For SiPbC2 (P3m1), the volume per atom depends on the biaxial strain in the (0001) plane. The aim is to find the setting that gives 13.481 Å³ within a tolerance of 0.030 Å³, and PBEsol calculations in GPAW are used for this. Calculations can be carried out at the following settings only: -3, -2, -1 and 0 %.

First, the calculation is carried out at 0 %. The result is 13.942 Å³.

The next setting is fixed by the observation that stretching a crystal usually gives it more volume. As the present value is too high, the run is made at -1 %. It gives 13.706 Å³.

A straight-line estimate from the last two runs gives approximately -2.0 %. The nearest possible setting, -2 %, is taken, and a value of 13.473 Å³ results.

Since this lies within the tolerance, no further run is needed.